Screening of films that contain oxygen for a set minimum direct gap

Here, 12 films that contain oxygen are candidates, and the task is to find one whose minimum direct gap is 0.9 eV, within 0.1 eV. Minimum direct gap is calculated for each in turn with PBEsol in VASP.

The table below lists the mean nearest-neighbour distance of each candidate, taken from earlier calculations.

```
candidate         crystal structure    film  mean nearest-neighbour distance (Å)
CaMoO4(001)                  I4_1/a   5.7 Å                                 1.86
LaCuO2(11-20)                  R-3m   9.5 Å                                 1.92
HfSO(001)                     P2_13   5.7 Å                                 2.09
Al2O3(100)                     C2/m  11.5 Å                                 1.79
Li2TaNbO6(11-20)                R-3   5.2 Å                                 1.87
Cs2O(11-20)                    R-3m   6.2 Å                                 2.62
Ca2PbO4(010)                   Pbam   4.9 Å                                 2.17
AlInO3(11-20)                   R3m   9.7 Å                                 1.90
LaCuSeO(100)                 P4/nmm   8.0 Å                                 2.32
SrLaGaO4(100)                  I4mm   5.8 Å                                 2.08
ZrTiO4(010)                  P2_1/m   5.4 Å                                 1.86
TeO2(001)                  P4_32_12   7.4 Å                                 1.90
```

For films that contain oxygen, earlier results indicate that the minimum direct gap is mostly smaller where the mean nearest-neighbour distance is larger, which informs the choice of candidate.

The search begins with LaCuO2(11-20), which gives 1.9 eV. Ca2PbO4(010) follows, as its mean nearest-neighbour distance of 2.17 Å is larger and the last result was too high. The result is 1.9 eV. Since the result is too high, LaCuSeO(100) is chosen for its larger mean nearest-neighbour distance (2.32 Å). It gives 1.5 eV. A straight line through the last two results puts the target at a mean nearest-neighbour distance of about 2.54 Å. Of those left, Cs2O(11-20) comes nearest (2.62 Å), and it gives 0.9 eV. The search is complete, since this crystal's result is within the tolerance.